The task is to find the pressure at which the maximum zone-centre phonon frequency without LO shift of NaYS2 (R-3m) reaches 277 cm⁻¹, within 1 cm⁻¹. Calculations with PBEsol in Quantum ESPRESSO 7.5 answer it. Only 0, 0.5, 1 and 2 GPa can be used. Other settings are not available for runs.

A first calculation at 0 GPa gives 272 cm⁻¹. No setting lies past the one used first. That first value was too low. The search can therefore move in one direction only. It moves to 0.5 GPa, which gives 274 cm⁻¹.

The last two runs define a straight line. It meets the target near 1.25 GPa. The run is made at 1 GPa, the nearest setting, and gives 277 cm⁻¹. The result meets the target of 277 cm⁻¹ within the tolerance. The search stops after three runs.